To pin down the strain along [110] under uniaxial stress at which BeSe (zinc blende) had a density of 4.249 g/cm³, within 0.006 g/cm³, a series of SCAN runs was made in VASP 6.6.1. Only a fixed set of settings was available for the simulations: -2.4, -1.2, 0, +1.2 and +2.4 %.

At 0 %, the starting point, the result was 4.268 g/cm³. The value so far was too high. Since stretching a crystal usually lowers its density, the next run used +2.4 %, which gave 4.210 g/cm³. The last two runs, joined by a straight line, pointed to roughly +0.8 %. At +1.2 %, the closest setting on offer, the result was 4.238 g/cm³. The target of 4.249 g/cm³ lay between the results for 0 % and +1.2 %, two neighbouring settings, but neither came within the tolerance. The closer of the two was +1.2 %, at 4.238 g/cm³. A straight line between the two results reached the target at about +0.8 %.